# Searching among crystals that contain lanthanum for a chosen formation energy

Which of 14 crystals that contain lanthanum has a formation energy of −0.51 eV/atom, within 0.10 eV/atom? The formation energy is calculated with MACE-MPA-0 in MACE 0.3.16, one candidate at a time. Each candidate's mean nearest-neighbour distance is known from earlier work of this kind and is shown in the following table.

| candidate | mean nearest-neighbour distance (Å) |
|---|---|
| LaGaInPd (Cmmm) | 2.782 |
| La2Lu2Y2O9 (P3m1) | 2.305 |
| KLaZrSnO6 (I-4) | 2.196 |
| LaY2AlO6 (Pmn2_1) | 1.999 |
| La2LuInO6 (R3) | 2.234 |
| La6LuYO12 (R-3) | 2.311 |
| LaNbSe4 (C2/c) | 2.609 |
| LaBiTe2O (P4/nmm) | 2.765 |
| KLaZrBiO6 (F-43m) | 2.275 |
| LaScTa2O8 (I-4) | 1.971 |
| LaCO (C2/m) | 2.022 |
| La4Hf3O12 (R-3) | 2.145 |
| K2La2Si3O10 (I4/mmm) | 1.959 |
| La2AgSi2Pb (Imm2) | 2.783 |

For crystals that contain lanthanum, earlier work suggests a general tendency: where the mean nearest-neighbour distance is larger, the formation energy is mostly higher as well. The search makes use of this.

Beginning with KLaZrBiO6, the formation energy is found to be −2.40 eV/atom.

Too low, then. Moving to a larger mean nearest-neighbour distance leads to La2AgSi2Pb (2.783 Å), for which the calculation returns −0.45 eV/atom.

That matches the target of −0.51 eV/atom, so this crystal is the one being looked for.